Which of 10 crystals with the cubic perovskite structure reaches an effective electron mass of 0.35 mₑ, within 0.02 mₑ? To answer this, the effective electron mass is computed with AM05 in SIESTA for one candidate at a time.

As a starting point, the workflow draws on earlier calculations of the band gap, listed here for every candidate.

| candidate | band gap (eV) |
|---|---|
| CaSiO3 | 3.60 |
| SrTiO3 | 1.80 |
| RbCdBr3 | 0.55 |
| AgNbO3 | 1.29 |
| TaAgO3 | 1.75 |
| CsGeCl3 | 0.82 |
| CsCdBr3 | 0.52 |
| BaZrO3 | 3.05 |
| CsGeBr3 | 0.50 |
| BaTiO3 | 1.73 |

Earlier results for crystals with the cubic perovskite structure indicate that a larger band gap mostly goes with a larger effective electron mass, and the workflow uses this to choose among the candidates.

The first candidate is BaZrO3, whose effective electron mass comes out as 0.47 mₑ.

With the last result too high, SrTiO3 is chosen next for its smaller band gap of 1.80 eV. Its calculation gives 0.53 mₑ.

Here the rule of thumb fails: SrTiO3 moves the result away from the target, showing that the band gap alone does not determine it. The workflow continues with another candidate. Since the result lies above the target, a crystal with a smaller band gap is taken next: RbCdBr3, at 0.55 eV, which gives 0.13 mₑ.

Following a straight line through the previous two results, the target should lie at a band gap near 1.24 eV. Of the crystals not yet calculated, AgNbO3 (1.29 eV) is closest, giving 0.37 mₑ.

Since the result lies within the tolerance around the target of 0.35 mₑ, this crystal is the one sought, and the search is complete.